**Screening crystals that contain ruthenium by volume per atom**

Which of 9 crystals that contain ruthenium has a volume per atom of 13.09 Å³, within 0.08 Å³? We calculate the volume per atom for one candidate at a time with SevenNet-0 in SevenNet 0.13.0.

Each candidate's mean atomic mass is already available. The table lists it.

| candidate | structure | mean atomic mass (u) |
|---|---|---|
| CoRu8 | I4/mmm | 96.39 |
| Ni2PtRuSi4 | Pm | 65.73 |
| HfRu | CsCl type | 139.78 |
| IrRuSiGe | Pmn2_1 | 98.50 |
| Sr2HfRuO6 | I4/m | 55.08 |
| Sr2NbRuO6 | C2/m | 46.52 |
| RuRe3 | Imm2 | 164.93 |
| TiRuPb2O6 | I4/m | 65.93 |
| NbAlRu2 | Heusler | 80.51 |

Earlier results for crystals that contain ruthenium suggest a rule. Those with a higher mean atomic mass mostly show a larger volume per atom, and this steers the choice.

We start with HfRu and obtain a volume per atom of 17.12 Å³. Since the value is above the target, the next choice is Sr2NbRuO6, whose mean atomic mass is lower at 46.52 u. The result is 13.00 Å³. The last two results, joined by a straight line, point to a mean atomic mass near 48.56 u. Running Sr2HfRuO6, whose mean atomic mass of 55.08 u is the nearest among those left, gives 13.23 Å³. The earlier results narrow the wanted mean atomic mass to the range from 46.52 u to 55.08 u. None of the candidates not yet computed lies inside it, so the search stops here. The result closest to 13.09 Å³ was that of Sr2NbRuO6, 13.00 Å³.